Determination of the pressure that gives CdPbS2 (P3m1) a specified band gap

At which pressure does the band gap of CdPbS2 (P3m1) come to 1.37 eV, within 0.01 eV? Calculations with r2SCAN, performed in GPAW 26.7.0, are used to answer this. Calculations are available only at the following settings: 0, 1, 2, 3 and 4 GPa.

At 4 GPa, the initial run gives 1.16 eV. The first run, at the extreme setting, fell short of the target. The search is thus confined to one side, and the next run, at 2 GPa, gives 1.31 eV.

A linear estimate from the last two runs places the target near 1.2 GPa. The run is therefore made at 1 GPa, the closest available setting, and gives 1.37 eV. The result agrees with the target of 1.37 eV within the tolerance, so no further runs are needed.